Finding a crystal with a chosen Debye temperature among crystals of space group Pmmm that contain molybdenum

We want to find, among 8 crystals of space group Pmmm that contain molybdenum, a crystal with a Debye temperature of 456.11 K, allowing 5.00 K either way. The Debye temperature is calculated one candidate after another with PET-OMat-S in UPET 0.3.1. The volume per atom of every candidate is already known from earlier calculations, and the values are collected in the following table.

```
candidate	volume per atom (Å³)
TiAlCoMo	14.1
CoNiMo2	13.0
Ti6NbCu4Mo	15.3
NbW2Mo	16.5
VNi4Mo	11.9
NiCuIrMo	13.2
CoRuWMo	14.0
PtIrWMo	15.2
```

Earlier results for crystals of space group Pmmm that contain molybdenum show that volume per atom and Debye temperature mostly move in opposite directions, so that a larger volume per atom tends to go with a smaller value of Debye temperature. We use this to guide the choice among the candidates.

For NbW2Mo, our first candidate, the result is 353.91 K. That falls short, so we pick a candidate with a smaller volume per atom, namely CoRuWMo (14.0 Å³), which yields 388.15 K. We are below the target and therefore move to a smaller volume per atom. For CoNiMo2, at 13.0 Å³, we find 456.43 K. We have therefore found the crystal we were looking for, after three runs in total.